At which pressure does the lattice parameter a of YGeSbS4 (I-4m2) reach 5.432 Å, within 0.004 Å? This section answers the question with PET-MAD-S 1.6 calculations in UPET 0.3.1. Calculations are available only at 0, 1, 2 and 3 GPa.

At 0 GPa, the starting point, the value is 5.482 Å. So far the value is too high. It is known that pressure usually shortens the lattice parameters. The next run accordingly used 2 GPa and obtained 5.434 Å. The run at 2 GPa gives 5.434 Å, which meets the target of 5.432 Å. The search took two runs.